## Finding the biaxial strain in the (001) plane at which MnFe2Ni9 (P4/mmm) has the desired volume per atom

At what biaxial strain in the (001) plane does the volume per atom of MnFe2Ni9 (P4/mmm) reach 10.825 Å³, within 0.010 Å³? This is determined by calculations with PBEsol in VASP 6.6.1. Runs may be made at 0, +0.75, +1.5 and +2.25 %. No other settings are possible.

At 0 %, the first calculation yields 10.687 Å³. As stretching a crystal usually gives it more volume, and the present result is too low, the setting +0.75 % lies on the appropriate side. Its run gives 10.755 Å³. A linear estimate through the two latest runs gives about +1.52 %. The run at the nearest setting, +1.5 %, yields 10.821 Å³. This is within the tolerance, and the search ends here.